Searching among films with (11-20) faces that contain arsenic for a prescribed ionisation energy

The ionisation energy is to be calculated, candidate by candidate, for 9 films with (11-20) faces that contain arsenic until one matches 5.24 eV within 0.02 eV. All runs use HSE03 in VASP 6.6.1. Prior relaxation of the structures used PBE. The candidates and their band gap, as obtained in earlier calculations, are:

```
candidate          crystal structure                    film  band gap (eV)
AlIn2Sb2As(11-20)               P3m1                   9.0 Å          1.285
AlBSbAs(11-20)                   R3m                   7.8 Å          1.092
In2AsP(11-20)                   P3m1                   4.3 Å          2.395
AlInSbAs(11-20)                  R3m                   6.6 Å          0.723
RbAsF6(11-20)                    R-3                  11.7 Å          7.034
GaInAs2(11-20)                  P3m1                   8.4 Å          1.591
Al5As3P2(11-20)                  R3m                   8.0 Å          1.746
Al5As4P(11-20)                   R3m                   8.0 Å          1.698
Al2In2AsP3(11-20)                  –  8 Å, As at the surface          1.935
```

Prior data on films with (11-20) faces that contain arsenic link a larger band gap with a higher ionisation energy in most cases. This relation directs the search.

For GaInAs2(11-20), the first candidate, the ionisation energy comes out as 5.40 eV. Too high: the next candidate needs a smaller band gap. AlBSbAs(11-20), at 1.092 eV, yields 5.31 eV. This is too high, so a crystal with a smaller band gap follows: AlInSbAs(11-20), with 0.723 eV. It gives 5.25 eV. The search concludes with this crystal, which matches the target.